Here the question is which of 12 crystals of space group Cm gives an effective electron mass of 1.12 mₑ. A deviation of 0.02 mₑ is allowed. The effective electron mass is calculated candidate by candidate, using LDA in SIESTA 5.4.2.

Each candidate's band gap comes from an earlier calculation. The table gathers these values.

| candidate | band gap (eV) |
|---|---|
| Mg2Zn5CdO8 | 0.99 |
| CdPbSe2 | 0.46 |
| ScTaNbAlO8 | 3.24 |
| Ga5InN6 | 1.45 |
| Rb3Ge3I6BrCl2 | 0.35 |
| Si10GeSn | 0.37 |
| Ga2AsP | 1.16 |
| AlGa4Sb2P3 | 0.53 |
| YGaN2 | 1.45 |
| Na2MgSnSe3S | 0.81 |
| AlGaSbAs | 0.33 |
| ZrSi2SnSO7 | 1.48 |

For crystals of space group Cm, earlier results link two properties. When the band gap is larger, the effective electron mass is mostly larger. The search follows this trend.

The first candidate is CdPbSe2. Its effective electron mass comes out at 0.19 mₑ. The result is below the target. A crystal with a larger band gap is needed. ScTaNbAlO8 has a band gap of 3.24 eV, and it gives 1.11 mₑ. ScTaNbAlO8 gives 1.11 mₑ. This meets the target of 1.12 mₑ. The search took two runs.